Target: a band gap of 1.8 eV, within 0.1 eV, for one of 9 crystals of space group I-4m2. Calculations are done one at a time with r2SCAN in GPAW 26.7.0. From previous calculations, the mean nearest-neighbour distance of each candidate is listed below.

| candidate | mean nearest-neighbour distance (Å) |
|---|---|
| AlIn2P3 | 2.468 |
| Al2GaSbAs2 | 2.509 |
| GaSi | 2.593 |
| InSb | 3.035 |
| MgScSe2I | 2.670 |
| SiGe4Sn | 2.481 |
| MgZn2O3 | 1.969 |
| AlIn2SbAs2 | 2.604 |
| NaLiPtH4 | 1.849 |

Guide for the choice: in earlier results for crystals of space group I-4m2, a larger mean nearest-neighbour distance mostly comes with a smaller band gap. Starting with NaLiPtH4, the band gap comes out at 2.6 eV. The result is above target. Next comes MgZn2O3, whose mean nearest-neighbour distance is larger at 1.969 Å, and it gives 2.0 eV. To bring the value down, AlIn2P3 is chosen (mean nearest-neighbour distance 2.468 Å, larger). Result: 1.8 eV. This crystal fits the target, and the search ends after three runs.